### Selecting a crystal from the crystals of space group P6_3/mmc by its elastic constant C13

We sought which of 11 crystals of space group P6_3/mmc has an elastic constant C13 of 111.6 GPa, within 5.0 GPa, calculating the elastic constant C13 one candidate at a time with PBEsol in SIESTA 5.4.2. The volume per atom of each candidate is known from earlier calculations and is listed in the following table.

| candidate | volume per atom (Å³) |
|---|---|
| NaNbSe2 | 20.26 |
| Li3Sb | 19.51 |
| GaInO3 | 11.78 |
| Na3Bi | 30.71 |
| Au | 17.30 |
| BaLiPdH3 | 14.20 |
| Na3Sb | 29.04 |
| Si | 20.37 |
| Na3P | 23.19 |
| Li3Bi | 20.95 |
| Na3As | 24.85 |

Among crystals of space group P6_3/mmc, a larger volume per atom has mostly gone with a lower elastic constant C13 in earlier results, and the choice of candidates is guided by this.

Calculated first, Na3P has an elastic constant C13 of 7.4 GPa.

With the result below the target, we turned to BaLiPdH3, whose volume per atom of 14.20 Å³ is smaller, and found 8.5 GPa.

The value lies below the target, and the next candidate, GaInO3, has a smaller volume per atom of 11.78 Å³. It yields 130.9 GPa.

The search therefore concludes without finding a suitable crystal. According to the guiding rule and the values obtained so far, the volume per atom of the wanted crystal should lie between 11.78 Å³ and 14.20 Å³, but every untried candidate lies outside this window. The nearest value, 130.9 GPa, was found for GaInO3.